Search for the strain along [0001] under uniaxial stress that gives Sb2TeSe2 (R-3m) the wanted uniaxial stress

For Sb2TeSe2 (R-3m), the strain along [0001] under uniaxial stress was sought at which the calculated uniaxial stress equals -0.69 GPa within 0.06 GPa. All runs used r2SCAN+D3(BJ) in the unnamed code. At -2, -1, +1 and +2 %, and at no other setting, runs could be performed.

The first run, at +2 %, gives 0.56 GPa. So far the result is too high, and more stretching needs more tensile stress. The search therefore moves to +1 %, where the value is 0.30 GPa. A straight line through the last two runs reaches the target at about -2.8 %. The nearest available setting is -2 %, which gives -0.65 GPa. The result meets the target of -0.69 GPa within the tolerance, which ends the search.

Listed in the following table, in the order in which they were carried out, are all runs described above.

```
strain (%)  uniaxial stress (GPa)
2                            0.56
1                            0.30
-2                          -0.65
```